## Solution: picking one of the crystals that contain indium with a set formation energy

Sought is a crystal among 11 crystals that contain indium whose formation energy lies within 0.05 eV/atom of -0.85 eV/atom. Calculations use PET-OMAD-S+D3(BJ) in UPET 0.3.1, one candidate after another.

Given data: the mean nearest-neighbour distance of every candidate, taken from earlier calculations.

```
candidate          mean nearest-neighbour distance (Å)
YSc2InN4 (I-4m2)                                 2.218
Al2In5As6P (Imm2)                                2.532
Zn2In2S5 (R3m)                                   2.360
Sc2GaInN4 (P-42m)                                2.017
Ga2InN3 (Cmc2_1)                                 1.971
YSc2InN4 (P4mm)                                  2.207
ZnIn2Se4 (Aem2)                                  2.497
InAlSb2 (P-4m2)                                  2.680
Al4In3As4P3 (R3m)                                2.457
Ga2In3As5 (Imm2)                                 2.486
ZnIn2Se4 (Ama2)                                  2.497
```

For crystals that contain indium, earlier results suggest that a larger mean nearest-neighbour distance mostly comes with a higher formation energy. The candidates are picked with this in mind.

1. The search begins with ZnIn2Se4 (Aem2), which gives -0.50 eV/atom.
2. That is too high, so a crystal with a smaller mean nearest-neighbour distance comes next: Zn2In2S5, with a mean nearest-neighbour distance of 2.360 Å. It gives -0.70 eV/atom.
3. A straight line through the last two results puts the target at a mean nearest-neighbour distance of about 2.257 Å. Of the crystals left, YSc2InN4 (I-4m2) comes nearest (2.218 Å) and gives -1.54 eV/atom.

Answer: none of the remaining candidates. To reach the target of -0.85 eV/atom, the wanted crystal would need a mean nearest-neighbour distance from 2.218 Å to 2.360 Å, judging by the results so far and the rule used in the search. No untried candidate lies in that range. The nearest result came from Zn2In2S5, at -0.70 eV/atom.